Let's find which of 15 crystals of two elements reaches a density of states near the Fermi level of 0.13 states/eV per atom, within 0.03 states/eV per atom. The density of states near the Fermi level of each candidate comes from LDA in ABINIT, one at a time. The structures weren't relaxed again. They had been relaxed with PBEsol before.

The mean atomic mass of every candidate is known in advance, so here it is.

| candidate | mean atomic mass (u) |
|---|---|
| CuIr2 (P4/mmm) | 149.3 |
| TaW2 (I4/mmm) | 182.9 |
| SiC (rock salt) | 20.0 |
| NbAs (rock salt) | 83.9 |
| TiBi (NiAs type) | 128.4 |
| NbP (rock salt) | 61.9 |
| TiN (NiAs type) | 30.9 |
| SnS (P4_2/mmc) | 75.4 |
| MgH2 (fluorite) | 8.8 |
| HfN (zinc blende) | 96.2 |
| HfNi2 (I4/mmm) | 98.6 |
| NbN (rock salt) | 53.5 |
| Al3Cu (R-3m) | 36.1 |
| YIn3 (Cu3Au type) | 108.3 |
| HfC (P6_3/mmc) | 95.3 |

Among crystals of two elements, a higher mean atomic mass has mostly gone with a higher density of states near the Fermi level in earlier results, so we can use the mean atomic mass as a guide.

The first candidate is TiBi, which gives 0.96 states/eV per atom. We're over the target, so the next candidate should have a lower mean atomic mass. MgH2 has 8.8 u, and it comes out at 0.09 states/eV per atom. A linear estimate from the last two results points to a mean atomic mass of roughly 14.3 u. So we take SiC, whose mean atomic mass is 20.0 u, and get 0.14 states/eV per atom. That's close enough to 0.13 states/eV per atom: SiC comes out at 0.14 states/eV per atom, and we needed three runs.